Screening crystals that contain cadmium by mean nearest-neighbour distance

Using Stillinger-Weber in LAMMPS 22 Jul 2025, I calculate the mean nearest-neighbour distance of one candidate at a time until one of 13 crystals that contain cadmium reaches 2.38 Å, within 0.01 Å.

As a guide, here is the known mean atomic mass of each candidate.

| candidate | structure | mean atomic mass (u) |
|---|---|---|
| Zn2Cd2TeSe2S | R3m | 84 |
| Cd5HgSe6 | P31m | 103 |
| Cd4Te3Se | Cm | 114 |
| Zn2CdHgS4 | P-42m | 72 |
| CdHg2S3 | C222 | 102 |
| ZnCdTeSe | Ima2 | 96 |
| Cd6TeSe3S2 | P2 | 92 |
| Zn3CdS4 | P-43m | 55 |
| Cd4TeS3 | Cm | 84 |
| ZnCdSeS | Pm | 72 |
| ZnCdSeS | Pmc2_1 | 72 |
| ZnCdTe2 | P6_3mc | 108 |
| ZnCd4Te3Se2 | Imm2 | 106 |

Earlier results on crystals that contain cadmium link a higher mean atomic mass to a larger mean nearest-neighbour distance in most cases, and I rely on that when picking candidates.

I begin the search with ZnCd4Te3Se2 and obtain a mean nearest-neighbour distance of 2.67 Å.

That is too high, so I turn to a crystal with a lower mean atomic mass: Zn3CdS4, whose mean atomic mass is 55 u. It gives 2.38 Å.

The result for Zn3CdS4, 2.38 Å, lies within the tolerance, so I stop here.